Target: a mean nearest-neighbour distance of 2.663 Å for FeIr3Sn4 (R3), within 0.001 Å. Variable: biaxial strain in the (0001) plane. Method: PBEsol in the unnamed code. Only the following settings are available: 0, +0.8, +1.6 and +2.4 %.

The search begins at +1.6 %, with a result of 2.655 Å. Too low. A single run cannot tell which way to go. The next run is at +2.4 %: 2.650 Å. The last two runs define a straight line. It hits the target near +0.32 %. The run at 0 %, the nearest setting, gives 2.672 Å. A straight line through the last two runs reaches the target at about +0.98 %. The nearest available setting is +0.8 %. It gives 2.663 Å. This lies within the tolerance. The search ends.